Target: volume per atom of ZrTiPb2O6 (P4/mmm) at 13.04 Å³ ± 0.04 Å³. Variable: pressure. Method r2SCAN+rVV10, program VASP. Runs are available only at 0, 3, 6, 9 and 12 GPa.

Initial setting 0 GPa, result 13.27 Å³. Because pressure lowers the volume per atom, a value that is too high calls for a step toward 3 GPa. Run at 3 GPa: 13.06 Å³. That meets the tolerance. No further runs needed.